This section looks for a crystal among 8 sheets that contain cobalt whose net spin moment per atom is 0.596 μB, within 0.010 μB. Candidates are calculated one after another with rev-vdW-DF2 in VASP. Each candidate's density of states near the Fermi level comes from earlier calculations and is shown in the following table.

```
candidate                         form  DOS within 0.2 eV of the Fermi level (states/eV per atom)
CoI2       parallel, I over a deeper I                                                      0.873
CoH2O2                        3 layers                                                      0.895
CoMoSe2S2                 single layer                                                      0.593
CoBi2Se4                      2 layers                                                      0.355
CoO2                          2 layers                                                      0.842
CoSb2Te4                  single layer                                                      0.431
CoNiI4                    single layer                                                      0.625
CoSnCl6                   single layer                                                      0.827
```

The choice of candidates follows a pattern seen in earlier results for sheets that contain cobalt: a higher density of states near the Fermi level mostly comes with a larger net spin moment per atom.

First in line is CoMoSe2S2, with a net spin moment per atom of 0.154 μB.

With the result too low, CoI2 follows, having a higher density of states near the Fermi level of 0.873 states/eV per atom. It gives 0.333 μB.

That is too low, so a crystal with a higher density of states near the Fermi level comes next: CoH2O2, with 0.895 states/eV per atom. It gives 0.600 μB.

This is the crystal that was looked for, so the search ends here.